**Screening point defects in crystals that contain oxygen for a target change in volume per atom**

Which of 11 point defects in crystals that contain oxygen has a change in volume per atom of 4.1 %, within 0.2 %? We calculate the change in volume per atom one candidate at a time with MACE-MPA-0 in MACE.

Earlier calculations provide the following distances to the site's neighbours for the candidates.

```
candidate,crystal structure,defect,mean distance to neighbours (Å)
LiInO2,I4_1/amd,"Mn-doped, cell of 32 atoms",2.24
Ba3Ta2CdO9,P-3m1,"Mo-doped, cell of 30 atoms",2.02
In2Ge2O7,Fd-3m,"Te-doped, cell of 44 atoms",2.54
HfGeO4,Cmmm,"Sb-doped, −0.8% biaxial strain in the (010) plane, cell of 24 atoms",2.00
ScAl2GaO6,R3,"Si-doped, cell of 40 atoms",1.87
Al3InO6,R3,4.17% N,1.95
YBi2ClO4,P4/mmm,25% Cd,2.22
Sr2HfTiO6,I4/m,16.7% N,2.03
TaVO5,Pnma,"Zr-doped, cell of 28 atoms",2.10
Zr3HfO8,I-42m,"Ti-doped, cell of 24 atoms",1.89
AlCuSnO4,Imma,12.5% N,1.90
```

Since earlier results for point defects in crystals that contain oxygen mostly pair a larger distance to the site's neighbours with a larger change in volume per atom, we choose candidates accordingly.

Our first calculation, for YBi2ClO4 with 25% Cd, yields 0.5 %. The value is too low, and Te-doped In2Ge2O7, having a larger distance to the site's neighbours of 2.54 Å, is therefore examined. It gives 7.8 %. To bring the value down, the search moves to a smaller distance to the site's neighbours and takes Mn-doped LiInO2 (2.24 Å), which gives 1.0 %. The search ends without a hit. Going by the results so far and the rule we followed, the distance to the site's neighbours of the wanted crystal should lie between 2.24 Å and 2.54 Å. None of the untried candidates meets this. For reference, the nearest result was 1.0 %, for Mn-doped LiInO2.